This section reports on a search for the biaxial strain in the (001) plane at which ScNbO4 (P2/c) attains a volume per atom of 12.200 Å³, with a tolerance of 0.020 Å³. All runs use CHGNet 0.3.0 in the chgnet package. Calculations can be carried out only at the following settings: 0, +1, +2 and +3 %.

The initial run was made at 0 % and produced 12.083 Å³. The value obtained so far is too low. Since stretching a crystal usually gives it more volume, the next run was made at +1 %, which gives 12.200 Å³. The search is therefore complete, having required two runs in total.